Finding the thickness of a film with (001) faces that gives SiN2 (Pa-3) a chosen band gap

We want to know at which thickness of a film with (001) faces the band gap of SiN2 (Pa-3) reaches 4.665 eV, within 0.020 eV. We answer this with HSE06 calculations in VASP 6.6.1. Runs are available at 4.4, 6.7, 8.9 and 11.1 Å and at no other settings.

A first calculation at 11.1 Å returns 4.816 eV. With the first run at a limit of the range and its value too high, the remaining choices all lie on one side. The run at 8.9 Å yields 4.810 eV. The result moved the right way but is still short of the target, so we go on to 6.7 Å, which gives 4.669 eV. That is within the tolerance, and the search stops here, after three runs in total.